# The Young's modulus of crystals that contain indium and the search for a target value

This part of the report searches 10 crystals that contain indium for one with a Young's modulus of 104.91 GPa, within 3.00 GPa, and the Young's modulus of each candidate is calculated in turn with PET-OMat-S in UPET 0.3.1. From earlier calculations, the volume per atom is available for every candidate, as shown in the following table.

```
candidate	volume per atom (Å³)
GaIn3As2N2 (Fmm2)	20.8
Al2GaIn3As6 (Pm)	26.5
Ga3InP4 (P3m1)	22.2
V2InTlO6 (R3)	25.4
Al2Ga2InAs2P3 (Cm)	22.9
Ga2In2SbAs3 (Pm)	28.2
AlGa3InSb4As (Cm)	29.8
Zr2InNiAu (Cmmm)	19.1
NbV2In (Ama2)	16.7
AlIn2Sb2N (P3m1)	26.7
```

For crystals that contain indium, earlier results indicate that a larger volume per atom usually goes together with a lower Young's modulus. This helped in deciding which candidate to try.

The first candidate is Zr2InNiAu, whose Young's modulus comes out as 132.74 GPa. The result is too high, which points to a larger volume per atom. The next candidate is therefore Ga3InP4, with a volume per atom of 22.2 Å³, and it gives 103.82 GPa. This is close enough to the target of 104.91 GPa, so this crystal is the one that was sought, found after two runs.